Maximum zone-centre phonon frequency without LO shift across crystals that contain tantalum: a screening study

One candidate at a time, the maximum zone-centre phonon frequency without LO shift of 8 crystals that contain tantalum is calculated with PBE in SIESTA 5.4.2 until one lies within 20.0 cm⁻¹ of 387.8 cm⁻¹.

From earlier calculations, the mean nearest-neighbour distances of the candidates are as follows.

```
candidate  structure  mean nearest-neighbour distance (Å)
Li2TaNbS6         R3                               2.3694
LaTa2AlO8         P2                               1.9664
TaNbN2         P-6m2                               2.2360
LiTaO3           R3c                               1.9499
TaAl2Ni       I4/mmm                               2.6816
TaN        NiAs type                               2.2226
Ta7Nb          Im-3m                               2.8739
TaCoRhRu        Pmmm                               2.6879
```

Guiding the choice is a trend seen in earlier results for crystals that contain tantalum, where a larger mean nearest-neighbour distance mostly goes with a lower maximum zone-centre phonon frequency without LO shift.

Starting with LaTa2AlO8, the calculation gives 799.4 cm⁻¹.

Too high. Next comes Li2TaNbS6, whose mean nearest-neighbour distance is larger, at 2.3694 Å, and its result is 448.8 cm⁻¹.

The value lies above the target, so the search turns to a larger mean nearest-neighbour distance and takes TaCoRhRu, at 2.6879 Å. This gives 224.2 cm⁻¹.

With the result too low, TaAl2Ni is chosen for its smaller mean nearest-neighbour distance of 2.6816 Å. It yields 314.7 cm⁻¹.

No remaining candidate has a mean nearest-neighbour distance between 2.3694 Å and 2.6816 Å, which is where the results so far and the guiding rule put the wanted crystal. The search therefore ends without finding it. The nearest value was 448.8 cm⁻¹, obtained for Li2TaNbS6.